Adjustment of pressure to reach a set lattice parameter a for Hf2TaGeO8 (Pmm2)

Calculations with MACE-MPA-0 in MACE 0.3.16 were used to find at which pressure the lattice parameter a of Hf2TaGeO8 (Pmm2) came to 3.5195 Å, within 0.0010 Å. At no setting other than 0, 1.5, 3 and 6 GPa was a run possible.

At 6 GPa, the starting point, the result was 3.5042 Å.

The result up to this point was too low. Because pressure usually shortens the lattice parameters, the setting was changed to 1.5 GPa. This gave 3.5193 Å.

This was within the tolerance, and the search ended.